This search runs through 8 crystals that contain magnesium, one HSE06@PBE calculation in GPAW at a time, until a band gap of 2.3 eV, within 0.1 eV, turns up. We take the structures as relaxed with PBEsol and do not relax them again.

The search can draw on the mean atomic mass, known for all candidates and listed below.

```
candidate             mean atomic mass (u)
MgZnCd2TeS3 (P1)                     67.29
Mg4SiPbO8 (F-43m)                    32.89
MgPbSeS (P-6m2)                      85.63
MgCdHgTe3 (P3m1)                    120.02
Mg3AsP (Cmme)                        35.76
Mg3ZnF8 (Immm)                       24.19
MgAlGa3CdS8 (R3m)                    44.95
Mg3ZnCd2Se3S3 (P31m)                 58.02
```

In earlier results for crystals that contain magnesium, candidates whose mean atomic mass is higher mostly have a band gap that is smaller. This guides which one the search tries. First up is MgCdHgTe3, yielding 1.1 eV. To raise the value, we try MgPbSeS, with a mean atomic mass of 85.63 u, which is lower. It returns 1.1 eV. Too low. We turn to MgZnCd2TeS3, whose mean atomic mass is lower at 67.29 u, and obtain 2.3 eV. This is the crystal the search is after, found after three runs.